PET-OMAD-S calculations in UPET are used to find the strain along [010] under uniaxial stress at which the volume per atom of W2MoSi6 (Fmmm) equals 13.34 Å³ to within 0.01 Å³. Runs are available at -0.8, 0, +0.8 and +1.6 % and at no other settings.

Starting at +1.6 %, we get a result of 13.47 Å³. The value obtained so far is too high. Since stretching a crystal usually gives it more volume, the next run uses +0.8 %, which gives 13.41 Å³. Drawing a straight line through the last two points puts the target near -0.13 %. We run the closest available setting, 0 %, and obtain 13.34 Å³. With this result inside the tolerance, we stop after three runs.